Finding the biaxial strain in the (001) plane at which Fe2TeSe (P4mm) reaches a wanted volume per atom

At which biaxial strain in the (001) plane does the volume per atom of Fe2TeSe (P4mm) reach 19.35 Å³, within 0.03 Å³? We answer this with rev-vdW-DF2 calculations in VASP. Runs can be performed at -3.6, -2.4, -1.2 and 0 %, but not at any intermediate setting.

The first calculation, at −3.6 %, yields 18.72 Å³. The result so far is too low. Since stretching a crystal usually gives it more volume, we move to −2.4 %, which gives 18.90 Å³. By a linear estimate the target lies near +0.6 %. The nearest setting we can use is 0 %, which gives 19.35 Å³. That result meets the target of 19.35 Å³ within the tolerance, and we stop after three runs.